Our goal is a crystal with an effective electron mass of 0.74 mₑ, within 0.05 mₑ, among 13 crystals of space group C2. With WC in SIESTA 5.4.2, we calculate one candidate at a time until we find one. The crystal structures used here had been relaxed beforehand with PBEsol. Earlier calculations already give the band gap for each candidate, as listed in the following table.

| candidate | band gap (eV) |
|---|---|
| LuScSi2O7 | 4.673 |
| AlGa2As2P | 1.342 |
| Na8TiSn3O12 | 2.803 |
| SiO2 | 6.370 |
| Si3Ge2SnN8 | 2.297 |
| Sn2Se3S | 1.163 |
| Hf3GeO8 | 5.038 |
| LaYNb2O8 | 3.461 |
| Ge2CO6 | 3.606 |
| Al2In2S5O | 0.693 |
| Si2Se3S | 2.383 |
| Na4TiSnO6 | 2.974 |
| Na8Ti3SnO12 | 2.949 |

We can guide the search with a trend seen in earlier results for crystals of space group C2: where the band gap is larger, the effective electron mass is mostly larger as well. We start with LaYNb2O8, whose effective electron mass comes out as 1.23 mₑ. Too high. A crystal with a smaller band gap should bring us closer, so we try Si3Ge2SnN8 with 2.297 eV, which gives 0.32 mₑ. A straight line through the last two results puts the target at a band gap of about 2.834 eV. Of the candidates left, Na8TiSn3O12 is closest, at 2.803 eV. It gives 0.46 mₑ. That falls short of the target, so we move to Na4TiSnO6, which has a larger band gap of 2.974 eV. The calculation gives 0.73 mₑ. This matches the target of 0.74 mₑ, so the search stops after four runs.